Which of 13 films that contain gold has a net spin moment per atom of 1.007 μB, within 0.050 μB? The net spin moment per atom is calculated with PBEsol in GPAW 26.7.0, one candidate at a time. From previous calculations, the density of states near the Fermi level of every candidate is known. The table lists them.

| candidate | crystal structure | film | DOS within 0.2 eV of the Fermi level (states/eV per atom) |
|---|---|---|---|
| MnAlAu2(110) | Heusler | 8.9 Å | 0.5 |
| Ni2Au5Pd3(001) | – | 12 Å, Ni at the surface | 1.1 |
| NiAu2(110) | – | 9 Å, Ni at the surface | 1.2 |
| HfMnAu(001) | – | 12 Å, Mn at the surface | 0.7 |
| Ni2AgAu(110) | – | 8 Å, Au at the surface | 1.4 |
| MnAu2(110) | I4/mmm | 7.1 Å | 0.5 |
| TiCu2Au(110) | P4/mmm | 8.9 Å | 0.9 |
| Fe2Au3(111) | – | 12 Å, Fe at the surface | 1.0 |
| MnZn2Au(110) | P4/mmm | 7.8 Å | 0.6 |
| MnAu4(110) | I4/m | 9.1 Å | 0.4 |
| Ni2Au3(111) | – | 12 Å, Ni at the surface | 1.6 |
| VAu4(110) | I4/m | 4.5 Å | 0.9 |
| Ni3AuPd2(100) | – | 13 Å, Au at the surface | 1.4 |

Previous results for films that contain gold point to a simple pattern. Where the density of states near the Fermi level is higher, the net spin moment per atom is mostly smaller, and the search follows that.

First up is VAu4(110), which gives 0.452 μB. That is too low, so a crystal with a lower density of states near the Fermi level is next: MnAlAu2(110), whose density of states near the Fermi level is 0.5 states/eV per atom. It gives 1.012 μB. This is the crystal we were looking for, found after two runs.